# Reaching a target uniaxial stress in La2LuScO6 (Pm) by adjusting the strain along [001] under uniaxial stress

At what strain along [001] under uniaxial stress does the uniaxial stress of La2LuScO6 (Pm) come to -1.2 GPa, within 0.1 GPa? Calculations with PBE in VASP answer this. The available settings are limited to -1, -0.5, +0.5 and +1 %.

We start at -0.5 % and get -0.6 GPa. Our current value is too high, and more stretching needs more tensile stress. The search therefore moves to -1 %, which gives -1.2 GPa. The result falls within the tolerance, so the search is finished after two runs.